Which of 9 crystals of space group Cm that contain nitrogen has a density of 7.959 g/cm³, within 0.100 g/cm³, is determined by calculating the density of one candidate at a time with LDA in SIESTA 5.4.2. The table below gives the known mean atomic mass of every candidate.

| candidate | mean atomic mass (u) |
|---|---|
| Al2Ga2PN3 | 33.3 |
| Al2B4PN5 | 16.5 |
| Al2Ga2SbN3 | 44.6 |
| GaIn3N4 | 58.8 |
| Al2Ga2AsN3 | 38.8 |
| LiSiGeN3 | 24.9 |
| NaLiSi2Ge2N6 | 26.3 |
| Al4AsN3 | 28.1 |
| Ta2PdBr3N3 | 83.3 |

For crystals of space group Cm that contain nitrogen, earlier results indicate that the density is mostly higher where the mean atomic mass is higher. This trend is used to select the next candidate.

The first candidate is LiSiGeN3, with a calculated density of 4.046 g/cm³.

As the result lies below the target, GaIn3N4 is chosen next for its higher mean atomic mass of 58.8 u. It yields 6.883 g/cm³.

Since the value falls short of the target, the search moves to a higher mean atomic mass and takes Ta2PdBr3N3 (83.3 u). Its result is 8.008 g/cm³.

This meets the target within the tolerance, and the crystal sought is thus identified.